The band gap of LaYGa2O6 (R32) is to be brought to 3.812 eV, with a tolerance of 0.005 eV, by varying the strain along [0001] under uniaxial stress. All values are obtained from PBEsol calculations in VASP. Only a limited set of settings is available for the calculations, namely -1, 0, +1 and +2 %.

At +2 %, the calculation yields 3.766 eV.

The first run was made at the extreme setting, and the value obtained is too low. Only settings on one side remain, so +1 % is taken next. It gives 3.813 eV. Since this lies within the tolerance, no further run is needed.